Locating a target density for CsCdCl3 (cubic perovskite) by scanning the biaxial strain in the (001) plane

Using GPAW at the r2SCAN level, we search for the biaxial strain in the (001) plane that brings the density of CsCdCl3 (cubic perovskite) to 3.88 g/cm³ within 0.01 g/cm³. The accessible settings are limited to 0, +1.5, +3 and +4.5 %.

Starting from 0 %, the result is 4.03 g/cm³.

Because stretching a crystal usually lowers its density, a result that is too high points to +3 % as the next setting. This run gives 3.88 g/cm³. The result agrees with the target of 3.88 g/cm³ within the tolerance, and the search is complete.